## Choosing the pressure that gives HfSiC2 (P3m1) its target lattice parameter c

Find the pressure that brings the lattice parameter c of HfSiC2 (P3m1) to 5.258 Å within 0.004 Å. Calculations use PBEsol in VASP. The runs are restricted to 0, 2, 4 and 6 GPa, and no other settings are available.

The first run, at 4 GPa, gives 5.267 Å.

At present the value is too high. It is known that pressure usually shortens the lattice parameters, so the search moves to 6 GPa. This gives 5.245 Å.

No setting meets the tolerance. The neighbouring settings 4 GPa and 6 GPa give results either side of the target of 5.258 Å, but neither lies close enough. The nearer is 4 GPa, with 5.267 Å, and a straight line between the two results reaches 5.258 Å at about 4.8 GPa.